This section searches for the biaxial strain in the (110) plane at which InPt5P (P4/mmm) has an in-plane stress of 3.713 GPa, within 0.400 GPa. The runs use PBE in VASP. Results are available for -1, -0.5, +0.5 and +1 %, and nowhere in between.

Starting at +0.5 % gives a value of 1.863 GPa.

It is known that more stretching needs more tensile stress. With the current value too low, the next setting is +1 %, and it gives 3.656 GPa.

That result is close enough to 3.713 GPa, and the search stops after two runs.